The search looks among 9 crystals of two elements for one with a minimum direct gap of 5.679 eV ± 0.100 eV. Candidates are calculated one by one with PBE0@PBE in GPAW. Crystal structures were taken from earlier PBE+D3(BJ) relaxations. Already available is the mean atomic mass of every candidate, as shown below.

| candidate | mean atomic mass (u) |
|---|---|
| Sb2Se3 (Pnma) | 96.1 |
| CdCl2 (fluorite) | 61.1 |
| PtO2 (P6_3mc) | 75.7 |
| InSe (C2/m) | 96.9 |
| GaSe (P6_3mc) | 74.3 |
| HfSe2 (CdI2 type) | 112.1 |
| WS2 (P6_3/mmc) | 82.7 |
| BeF2 (Ibam) | 15.7 |
| SnS2 (CdI2 type) | 60.9 |

Within crystals of two elements, earlier results link a higher mean atomic mass to a smaller minimum direct gap in most cases. Candidates are chosen with this in mind.

The first candidate is WS2, with a minimum direct gap of 3.052 eV.

Since the value is below the target, the next candidate has a lower mean atomic mass: SnS2 at 60.9 u, giving 3.260 eV.

Too low. Next is BeF2, whose mean atomic mass is lower at 15.7 u. Result: 11.346 eV.

With three runs completed, the results and the guiding rule narrow the mean atomic mass of the wanted crystal to the range from 15.7 u to 60.9 u. The candidate list contains no untried crystal in this range, so the search ends here. The nearest result was 3.260 eV, for SnS2.